At which biaxial strain in the (0001) plane does the volume per atom of NbMnFe4 (P-6m2) reach 12.600 Å³, within 0.030 Å³? Calculations with PET-OMat-S in UPET 0.3.1 answer this. Calculations can be run only at the settings 0, +1, +2 and +3 %, so the answer has to be taken from among these values.

At 0 %, the first run yields 12.399 Å³.

It is known that stretching a crystal usually gives it more volume. As the value obtained so far is too low, the search moves to +2 %, and the result there is 12.746 Å³.

A straight line through the last two runs reaches the target at about +1.2 %. The nearest available setting is +1 %, which gives 12.586 Å³.

The target, 12.600 Å³, is reached within the tolerance, so the search ends.

Below, the same runs are summarized in a single table, ordered as they were carried out.

| strain (%) | volume per atom (Å³) |
|---|---|
| 0 | 12.399 |
| 2 | 12.746 |
| 1 | 12.586 |